I looked for the thickness of a film with (11-20) faces at which MgZnSe2 (R3m) has a band gap of 2.07 eV, allowing 0.01 eV either way, and used PBEsol in the unnamed code for every run. The available settings are 6.1, 8.2, 10.2 and 12.2 Å. No runs are possible between or beyond these values.

The first run, at 10.2 Å, gave 2.13 eV.

The value is too high, and one run alone does not show the direction. A second run at 12.2 Å gave 2.08 eV.

Since this lies within the tolerance, no further runs were needed. The search took two runs in total.